## Finding a crystal with a chosen shear modulus among crystals that contain indium

The shear modulus of 9 crystals that contain indium is to be calculated with PET-OMat-S+D3(BJ) in UPET 0.3.1, one candidate at a time, until one meets 15.58 GPa within 3.00 GPa. Values of the volume per atom from earlier calculations are available for all candidates and appear in the table that follows.

| candidate | volume per atom (Å³) |
|---|---|
| AlGa2InTe4 (P3m1) | 31.218 |
| GaInS3 (Cc) | 23.636 |
| AlGa4In2P7 (Imm2) | 21.624 |
| Y2In3N5 (R-3m) | 13.365 |
| Ga5InSb6 (P3m1) | 29.856 |
| ScInN2 (P-4m2) | 15.027 |
| LiInTe2 (R3m) | 31.674 |
| Sc2GaIn2N5 (Cm) | 11.518 |
| In2SbP (Pmn2_1) | 29.925 |

Previous results for crystals that contain indium suggest that their shear modulus mostly falls as the volume per atom rises, being lower where the volume per atom is larger. This relation guided which candidates were tried.

The first candidate is AlGa4In2P7, whose shear modulus comes out as 42.19 GPa. Since the result lies above the target, we turn to a crystal with a larger volume per atom, namely Ga5InSb6 (29.856 Å³), which yields 24.90 GPa. This is too high, so a crystal with a larger volume per atom comes next: LiInTe2, whose volume per atom is 31.674 Å³. It gives 9.47 GPa. From the last two results, a linear estimate suggests a volume per atom of about 30.954 Å³. Among the remaining crystals, AlGa2InTe4 (31.218 Å³) lies nearest and gives 14.82 GPa. This crystal therefore meets the target of 15.58 GPa, which completes the search after four runs.